To identify which of 15 crystals that contain scandium reaches a volume per atom of 12.803 Å³ within 0.400 Å³, the volume per atom is calculated candidate by candidate with MACE-MPA-0 as implemented in MACE 0.3.16.

The following table gives the mean atomic mass of every candidate, which is known in advance.

| candidate | mean atomic mass (u) |
|---|---|
| Sc2AlAs3 (P-6m2) | 57 |
| LuSc6AlN8 (Pmm2) | 36 |
| ScBi (rock salt) | 127 |
| YSc2AlN4 (C2/m) | 33 |
| ScGaN2 (Imma) | 36 |
| Ba2ScTaO6 (Amm2) | 60 |
| ScAu3 (P6_3/mmc) | 159 |
| Sc3Hf3FeTe2 (Amm2) | 109 |
| Sc2BiClO4 (P4/mmm) | 50 |
| Y2Sc2Ga2InN7 (Imm2) | 44 |
| LuScZr2O7 (Imma) | 47 |
| ScMnAu2O4 (P-3m1) | 70 |
| ScSi4Sn3 (Pm-3m) | 64 |
| YScC3N6 (Cm) | 23 |
| ScAl6GaN8 (F-43m) | 24 |

Among crystals that contain scandium, a higher mean atomic mass has been found in earlier results to go mostly with a larger volume per atom, and the selection was guided accordingly.

1. The first candidate is Sc3Hf3FeTe2, for which a volume per atom of 21.457 Å³ is obtained.
2. To lower the result, a crystal with a lower mean atomic mass is selected: Y2Sc2Ga2InN7 (44 u). Its calculation yields 12.211 Å³.
3. A straight-line estimate through the latest two results gives a mean atomic mass of about 48 u. Of the candidates not yet calculated, LuScZr2O7 lies nearest, at 47 u, and yields 12.739 Å³.

This crystal is therefore the one that was sought, and the search was concluded after three runs.